# Tuning the volume per atom of Ge4TeSe2S (Pm) by biaxial strain in the (001) plane

The volume per atom of Ge4TeSe2S (Pm) is to reach 24.32 Å³, within 0.03 Å³, by choice of the biaxial strain in the (001) plane. Runs use rev-vdW-DF2 in VASP. The settings open to calculation are -0.5, 0, +0.5 and +1 %, and no others.

Starting at 0 % gives 24.14 Å³. The current value is too low. It is known that stretching a crystal usually gives it more volume. The next setting is therefore +1 %, giving 24.50 Å³.

A linear estimate through the last two results gives about +0.50 %. Nearest available is +0.5 %: 24.32 Å³. The result is within the tolerance, and the search stops.

The table below gives every run in order of execution.

| strain (%) | volume per atom (Å³) |
|---|---|
| 0 | 24.14 |
| 1 | 24.50 |
| 0.5 | 24.32 |